### Setting the maximum zone-centre phonon frequency without LO shift of Sc2AlN3 (I4/mmm) through the strain along [110] under uniaxial stress

At which strain along [110] under uniaxial stress does the maximum zone-centre phonon frequency without LO shift of Sc2AlN3 (I4/mmm) reach 743.30 cm⁻¹, within 0.40 cm⁻¹? Answered by r2SCAN calculations in the unnamed code. Runs are possible only at 0, +1, +2 and +3 %.

First run at 0 %: 737.71 cm⁻¹. Since the first run already sat at an end of the range and came out too low, the search can only move the other way. +2 % gives 743.51 cm⁻¹. That meets the target of 743.30 cm⁻¹ within tolerance after two runs. Search complete.